This entry determines, by MACE-MPA-0 calculations in MACE, the shear strain between [110] and [001] at which Li2SnPb (Heusler) attains a mean nearest-neighbour distance of 3.0020 Å within 0.0030 Å. I can only run calculations at the following settings: 0, +1.5, +3 and +4.5 %.

At 0 % the result is 3.0480 Å. I began at an extreme setting, and the value came out too high. That leaves the settings on a single side, and of these I take +1.5 % next. The result is 3.0246 Å. The linear estimate through the last two points is +2.9 %. Taking the nearest available setting, +3 %, I obtain 3.0015 Å. The result falls inside the tolerance, and I stop the search at this point.